Calculations with PBEsol, performed in the unnamed plane-wave code, are used to determine the pressure at which the electron mean free path at 300 K of LaB6 (Pm-3m) equals 27.6 nm to within 0.3 nm. Calculations are available only at the following settings: 0, 2.5, 5 and 10 GPa.

Starting at 0 GPa, one obtains 24.3 nm.

The first run lay at the limit of the available settings, and its value is too low. Of the settings left, 2.5 GPa is taken next. The result is 25.9 nm.

A linear estimate from the last two runs places the target near 5.2 GPa. The closest setting available is 5 GPa, which yields 27.5 nm.

This is within the tolerance around the target, and no further runs are needed. The search required three runs in total.